Pressure as a control on the width of the top valence band of MoTe2 (2H-MoS2 type)

My aim in this section is to find the pressure at which MoTe2 (2H-MoS2 type) attains a width of the top valence band of 0.88 eV, to within 0.02 eV. The calculations were done with PBE+D3(BJ), using the unnamed code. The available data are limited to the settings -2, -1, 0, 0.3, 0.7, 1.5 and 5 GPa.

The run at 0 GPa, with which I began, gives 1.03 eV.

Being above the target, this result calls for a second run to establish the direction. At -1 GPa I obtain 0.99 eV.

From the last two runs, a linear estimate puts the target at roughly -3.75 GPa. At -2 GPa, the nearest available setting, the result is 0.89 eV.

This lies within the tolerance of the target, so I end the search here, after three runs.